Goal: find one of 13 crystals of space group I-4 with a band gap of 4.170 eV, within 0.100 eV. Candidates are calculated one by one with LDA in VASP.

The table lists the mean nearest-neighbour distance of each candidate from earlier calculations.

| candidate | mean nearest-neighbour distance (Å) |
|---|---|
| GeSn5N8 | 1.965 |
| Ga4Sb2AsP | 2.431 |
| Al4Sb2AsP | 2.454 |
| Hg2SnSe4 | 2.583 |
| ZnAg2SiSe4 | 2.378 |
| Hg2GeSe4 | 2.457 |
| Cd2GeSnAs4 | 2.503 |
| GaFeAg2Te4 | 2.546 |
| YNbGe2O8 | 1.830 |
| In4Sb2AsP | 2.616 |
| Be2SiSnN4 | 1.797 |
| Zr2SiGeO8 | 1.780 |
| SrTiNbPbO6 | 2.098 |

The choice follows a trend seen in earlier results for crystals of space group I-4. When the mean nearest-neighbour distance is larger, the band gap is mostly smaller.

The search begins with GeSn5N8, which gives 0.473 eV.

This is too low. So a crystal with a smaller mean nearest-neighbour distance is next: Zr2SiGeO8, with 1.780 Å. It gives 4.141 eV.

This crystal meets the target of 4.170 eV. The search ends here.